## Which of the crystals of space group C2/m reaches a given minimum direct gap

The question here is which of 14 crystals of space group C2/m reaches a minimum direct gap of 1.439 eV, within 0.200 eV. Candidates are calculated one after the other with PBEsol, using VASP. The table below lists the mean nearest-neighbour distance of each candidate, taken from earlier calculations.

```json
[
  {"candidate": "Sr2TaAlS6", "mean nearest-neighbour distance (Å)": 2.49},
  {"candidate": "Lu2C2O7", "mean nearest-neighbour distance (Å)": 1.52},
  {"candidate": "HfGeO4", "mean nearest-neighbour distance (Å)": 1.84},
  {"candidate": "LaTaSn2O6", "mean nearest-neighbour distance (Å)": 2.08},
  {"candidate": "MgZn4O5", "mean nearest-neighbour distance (Å)": 2.12},
  {"candidate": "BaCO3", "mean nearest-neighbour distance (Å)": 1.57},
  {"candidate": "LuYSi2O7", "mean nearest-neighbour distance (Å)": 1.74},
  {"candidate": "Ti2SiGeO8", "mean nearest-neighbour distance (Å)": 1.85},
  {"candidate": "Pb6Te3Se2S", "mean nearest-neighbour distance (Å)": 3.05},
  {"candidate": "Sc2Si2O7", "mean nearest-neighbour distance (Å)": 1.72},
  {"candidate": "ScAl3Ga2N6", "mean nearest-neighbour distance (Å)": 2.04},
  {"candidate": "Zn2GePb2O8", "mean nearest-neighbour distance (Å)": 1.96},
  {"candidate": "La4AlCuO8", "mean nearest-neighbour distance (Å)": 2.09},
  {"candidate": "Sr2Sb2S3O2", "mean nearest-neighbour distance (Å)": 2.33}
]
```

Among crystals of space group C2/m, earlier results suggest that the minimum direct gap mostly falls as the mean nearest-neighbour distance rises. The search uses this to choose the next candidate.

The search starts with Sc2Si2O7, whose minimum direct gap turns out to be 4.558 eV. That is above the target. The next candidate therefore has a larger mean nearest-neighbour distance: Sr2TaAlS6, at 2.49 Å, which gives 0.647 eV. A linear estimate from the last two results places the target near a mean nearest-neighbour distance of 2.33 Å. The closest remaining candidate is Sr2Sb2S3O2, at 2.33 Å. It gives 1.081 eV. By a linear estimate from the last two results, the target corresponds to a mean nearest-neighbour distance near 2.20 Å. The closest remaining candidate is MgZn4O5 (2.12 Å), which yields 1.641 eV. The closest result in this search was 1.641 eV, for MgZn4O5. According to the results and the rule used to choose candidates, the wanted crystal would need a mean nearest-neighbour distance between 2.12 Å and 2.33 Å. Among the candidates not yet tried, none lies in that range, so the search closes without a match.